The aim was to find the biaxial strain in the (100) plane at which the volume per atom of MgZnO2 (P-4m2) came to 12.10 Å³, within 0.03 Å³. The runs used CHGNet 0.3.0 in the chgnet package. Only a fixed set of settings was available for the simulations: -2, -1, 0, +1 and +2 %.

The initial run was made at 0 % and gave 12.37 Å³.
With the current value too high, the search drew on a basic fact: stretching a crystal usually gives it more volume. Following it, the next run was made at -1 % and gave 12.24 Å³.
Fitting a straight line to the last two runs gave an estimate of about -2.1 %. The closest available setting was -2 %, and it yielded 12.10 Å³.
That settled it. The result lay within the tolerance, and three runs had been enough.